We want the strain along [100] under uniaxial stress at which HfGeSn2O8 (Cmm2) has a density of 7.49 g/cm³, within 0.01 g/cm³. To find it, runs are made with LDA in VASP 6.6.1. A run may be requested at -3, -1.5, 0, +1.5 and +3 %, but not at any other setting.

We begin at 0 %, which gives 7.56 g/cm³.

The value so far is too high. Since stretching a crystal usually lowers its density, the next setting to try is +1.5 %, which gives 7.49 g/cm³. The result falls within the tolerance, so no further runs are needed. In all, two runs were made.